Matching a required density among crystals that contain tungsten

A density of 13.36 g/cm³, within 0.30 g/cm³, is the target for a search among 9 crystals that contain tungsten. The calculations use PBEsol in VASP, one candidate after another. The table lists the known mean atomic mass of every candidate.

\begin{tabular}{lr}
\hline
candidate & mean atomic mass (u) \\
\hline
BaSrCaWO6 (I-4) & 54.5 \\
AlHgW2O8 (C2/c) & 60.3 \\
WS2 (Fd-3m) & 82.7 \\
TaWMoAs3 (P3m1) & 114.3 \\
ZnCd5W2N8 (P1) & 69.2 \\
PtW3 (Cu3Au type) & 186.7 \\
TiTaWMo (Pmmn) & 127.2 \\
TiTaWC3 (Imm2) & 74.8 \\
Ta2WMo2 (I4mm) & 147.5 \\
\hline
\end{tabular}

For crystals that contain tungsten, earlier results link a higher mean atomic mass to a higher density in most cases. The choice of the next candidate follows this trend.

The calculation for TiTaWC3 comes first and yields 12.00 g/cm³.

Too low, so the search moves to a higher mean atomic mass. The choice is TaWMoAs3, with 114.3 u, which gives 11.65 g/cm³.

The result for TaWMoAs3 moved away from the target, against the rule of thumb, so the mean atomic mass is not all that counts. To raise the result, a crystal with a higher mean atomic mass is taken: TiTaWMo (127.2 u). Its result is 13.20 g/cm³.

Its result meets the target of 13.36 g/cm³ within the tolerance, and the search among the crystals ends.